Selecting a crystal from films with (001) faces that contain sulfur by its work function

In this section I try to find which of 11 films with (001) faces that contain sulfur has a work function of 2.5 eV to within 0.1 eV, calculating the work function of one candidate after another with PBEsol in Quantum ESPRESSO 7.5. For each of the candidates, the mean nearest-neighbour distance had already been calculated previously, and the values are listed below.

| candidate | crystal structure | film | mean nearest-neighbour distance (Å) |
|---|---|---|---|
| GaInS3(001) | C2/m | 21.0 Å | 2.340 |
| MnS2(001) | Fd-3m | 7.0 Å | 2.229 |
| ScS(001) | rock salt | 10.3 Å | 2.522 |
| NbPS(001) | Immm | 11.9 Å | 2.436 |
| LaYS2(001) | – | 11 Å, La at the surface | 2.738 |
| MgMnS2(001) | – | 10 Å, Mn at the surface | 2.500 |
| Co2GeSeS2(001) | P2_1 | 5.5 Å | 2.189 |
| YS(001) | – | 11 Å, Y at the surface | 2.688 |
| Pb3Se2S(001) | Immm | 6.4 Å | 2.920 |
| CuS2(001) | Pa-3 | 8.6 Å | 2.146 |
| S(001) | Pm-3m | 5.1 Å | 2.539 |

Since earlier results for films with (001) faces that contain sulfur show that a larger mean nearest-neighbour distance generally comes with a smaller work function, this was used as a guide in the search.

Starting with Co2GeSeS2(001), the work function comes out as 4.9 eV. The value is above the target, so the search moves to a candidate with a larger mean nearest-neighbour distance. This is LaYS2(001), whose mean nearest-neighbour distance is 2.738 Å, and it gives 2.1 eV. The last two results give a straight line that reaches the target at a mean nearest-neighbour distance of roughly 2.660 Å, and YS(001), whose mean nearest-neighbour distance of 2.688 Å is nearest among those left, gives 2.5 eV. This meets the target of 2.5 eV within the tolerance, so the search ends with this crystal after three runs.